The aim was to find the thickness of a film with (110) faces at which the mean nearest-neighbour distance of SnP (I4mm) came to 2.6409 Å, within 0.0010 Å. The runs used PBEsol in Quantum ESPRESSO. Only a fixed set of settings was available for the simulations: 5.4, 8.1, 10.8 and 13.5 Å.

The first run, at 10.8 Å, gave 2.6229 Å.
Too low, and with only one point the direction was unknown. A second run at 8.1 Å gave 2.6239 Å.
The result moved toward the target without reaching it, so the search continued to 5.4 Å, which gave 2.6404 Å.
This matched 2.6409 Å closely enough, and the search was complete.